Which of 15 crystals of space group P4/mmm has a mean nearest-neighbour distance of 2.2275 Å within 0.0300 Å? Mean nearest-neighbour distance is calculated one candidate at a time with r2SCAN in VASP. Candidates and their known mean atomic mass:

| candidate | mean atomic mass (u) |
|---|---|
| PtRhMo6 | 109.21 |
| Ba2TiVO6 | 46.95 |
| Ca2ZrRuO6 | 36.84 |
| ZrNbN2 | 53.04 |
| La2AlBiO6 | 60.98 |
| ZnCdPt2 | 141.99 |
| La2YAl3O9 | 39.44 |
| Lu2Ga8Co | 87.88 |
| Al4CoIr | 59.85 |
| Sr2TiTaO6 | 50.01 |
| Ti2SnPb3O9 | 65.34 |
| Ta3Al5 | 84.72 |
| BaTa2PbO6 | 80.24 |
| ZrAl | 59.10 |
| BaNa2NCl | 46.55 |

Among crystals of space group P4/mmm, those with a higher mean atomic mass have mostly had a larger mean nearest-neighbour distance in earlier results, which guides the search. For Ba2TiVO6, the first candidate, mean nearest-neighbour distance is 2.1415 Å. Since the target is undershot, the next candidate is ZrNbN2, whose mean atomic mass is higher at 53.04 u, and it returns 2.2472 Å. Close enough to 2.2275 Å, so this is the crystal sought.